# Finding the biaxial strain in the (110) plane that gives Li (fcc) a chosen mean nearest-neighbour distance

At which biaxial strain in the (110) plane does Li (fcc) have a mean nearest-neighbour distance of 3.0874 Å, within 0.0030 Å? Calculations with MEAM in LAMMPS 22 Jul 2025 provide the answer. It is worth keeping in mind that the runs are limited to a fixed set of settings, namely 0, +1.2, +2.4 and +3.6 %.

The search begins at 0 %, where the value is 3.1092 Å. Since the first run, made at the end of the range, gave a value that was too high, every setting that could lower it lies on the same side. We take +2.4 % next and find 3.0669 Å.

A straight line through the last two runs reaches the target at about +1.2 %. The nearest setting available is +1.2 %, which gives 3.0865 Å. This is within the tolerance of the target, so the search ends here.